Using LAMMPS with Tersoff, several runs were made to find the biaxial strain in the (001) plane at which SiGe (P2_1/m) has a volume per atom of 21.64 Å³, allowing a difference of 0.07 Å³. Only a fixed set of settings is available for the runs, namely -2.4, -1.2, 0, +1.2 and +2.4 %.

The first run, at 0 %, gives 21.27 Å³. The current result is too low. From physics it is known that stretching a crystal usually gives it more volume. Following this, the next run used +1.2 % and gave 21.65 Å³. With this value inside the tolerance, the search is finished.